# Finding a match for a specified change in volume per atom among cadmium-doped crystals that contain tin

We searched among 11 cadmium-doped crystals that contain tin for one with a change in volume per atom of −1.1 %, within 0.1 %, calculating the change in volume per atom with PBEsol in VASP for one candidate at a time. The table below lists the distance to the site's neighbours of each candidate, as known from earlier calculations.

```
candidate   crystal structure                                                             defect  mean distance to neighbours (Å)
Ti3Sn                P6_3/mmc                                         Cd-doped, cell of 24 atoms                           2.9128
Zn4GeSnO8               F-43m                                         Cd-doped, cell of 28 atoms                           2.2479
SnP                 rock salt                                         Cd-doped, cell of 32 atoms                           2.7570
Cu2AgSn                 P-6m2                                         Cd-doped, cell of 32 atoms                           2.6851
MgSnO3                    R-3                                         Cd-doped, cell of 40 atoms                           2.2819
Ba2Sn                    Pnma                                         Cd-doped, cell of 24 atoms                           3.7047
Cu3Sn                P6_3/mmc                                         Cd-doped, cell of 24 atoms                           2.7186
Li2WSnO6                   R3                                         Cd-doped, cell of 40 atoms                           2.1465
Cu2ZnSnS4                 I-4  Cd-doped, +2% biaxial strain in the (001) plane, cell of 32 atoms                           2.5170
Au5Sn                     R32                                         Cd-doped, cell of 24 atoms                           2.9159
MgZnGeSnO6                 R3                                         Cd-doped, cell of 40 atoms                           2.2611
```

For cadmium-doped crystals that contain tin, a larger distance to the site's neighbours has mostly been found alongside a smaller change in volume per atom in earlier results, which informed the order in which candidates were examined.

For the first candidate, Cd-doped Au5Sn, we obtain a change in volume per atom of −0.6 %. This is above the target, so we turned to a crystal with a larger distance to the site's neighbours, namely Cd-doped Ba2Sn (3.7047 Å), which gives −1.1 %. With agreement within the tolerance, this crystal is the one sought, found after two runs.